Finding the pressure that gives AlCo (CsCl type) its wanted density of states near the Fermi level

At which pressure does the density of states near the Fermi level of AlCo (CsCl type) reach 0.391 states/eV per atom, within 0.004 states/eV per atom? Calculations with revPBE in SIESTA 5.4.2 answer this. The available runs use 0, 5, 10, 15 and 20 GPa, and nothing lies in between.

We start at 0 GPa and obtain 0.463 states/eV per atom.

The search starts at the end of the available range, but the value there is too high. As a result, every remaining candidate lies on one side, and 5 GPa comes next. It yields 0.436 states/eV per atom.

The last two runs, joined by a straight line, point to about 13.3 GPa. At 15 GPa, the nearest available setting, we find 0.391 states/eV per atom.

The search ends here, since the result matches 0.391 states/eV per atom within the tolerance.